The question to be answered is which of 14 crystals that contain silver has a formation energy of −0.16 eV/atom, within 0.03 eV/atom. The formation energy is calculated for one candidate at a time with r2SCAN in the unnamed plane-wave code. Earlier calculations give the mean nearest-neighbour distance of the candidates, which is tabulated below.

| candidate | structure | mean nearest-neighbour distance (Å) |
|---|---|---|
| Mg2AlAgS4 | I-42m | 2.345 |
| InAg6Sn | P-6m2 | 2.942 |
| AlGa2Ag3S6 | P31m | 2.422 |
| AgAu3 | Pmm2 | 2.889 |
| MgTiTlAg | F-43m | 2.919 |
| ZnAg2SiSe4 | I-4 | 2.404 |
| Mg2GaAgTe4 | I-42m | 2.699 |
| AgO | P4_2/mmc | 2.131 |
| InAg | Imma | 2.839 |
| CuAg3Pd2Sn2 | Pm | 2.775 |
| AgAuPt | C2/c | 2.814 |
| Ag8Sn | I4/mmm | 2.892 |
| CuAgCl2 | P3m1 | 2.353 |
| TiAg | P-3m1 | 2.824 |

Among crystals that contain silver, a larger mean nearest-neighbour distance has mostly been found to go with a higher formation energy. The choice of candidates is guided accordingly.

The first candidate is MgTiTlAg, and its formation energy is found to be 0.06 eV/atom.

As the result is too high, AgAuPt is taken next, its mean nearest-neighbour distance of 2.814 Å being smaller. The calculation gives −0.01 eV/atom.

The value lies above the target. A candidate with a smaller mean nearest-neighbour distance is therefore needed, and Mg2GaAgTe4, with 2.699 Å, is calculated, giving −0.69 eV/atom.

Drawing a straight line through the two most recent results places the target near a mean nearest-neighbour distance of 2.789 Å. The candidate closest to this is CuAg3Pd2Sn2 (2.775 Å), which yields −0.15 eV/atom.

This crystal meets the target within the tolerance, and no further candidates are examined after four runs.